Crystals of space group R-3m screened by Fermi velocity

Which of 11 crystals of space group R-3m has a Fermi velocity of 4.8 ×10⁵ m/s, within 0.3 ×10⁵ m/s? We calculate the Fermi velocity with SCAN in VASP 6.6.1, one candidate at a time. The structures were not relaxed with the method used for these calculations. They come from an earlier relaxation with PBE.

For all candidates, the mean atomic mass is known in advance:

```
candidate	mean atomic mass (u)
Co2SO	41.5
Ti2CN	30.4
Ag3Au	130.1
TiAl2Co	40.2
In2TeS	97.3
Cu2SO	43.8
Hf2CN	95.7
TiWN2	64.9
MgPtO2	62.8
ZrWN2	75.8
Zr2CN	52.1
```

For crystals of space group R-3m, earlier results suggest that the Fermi velocity is mostly higher where the mean atomic mass is higher. We use this as a guide.

The first candidate is In2TeS, and its Fermi velocity comes out as 7.1 ×10⁵ m/s.

The result lies above the target, so we pick ZrWN2, whose mean atomic mass of 75.8 u is lower. Its result is 6.1 ×10⁵ m/s.

We next take Cu2SO, whose mean atomic mass of 43.8 u is closest to the linear estimate of 47.9 u from the last two results. It gives 4.8 ×10⁵ m/s.

The result is within the tolerance, so this is the crystal we were looking for.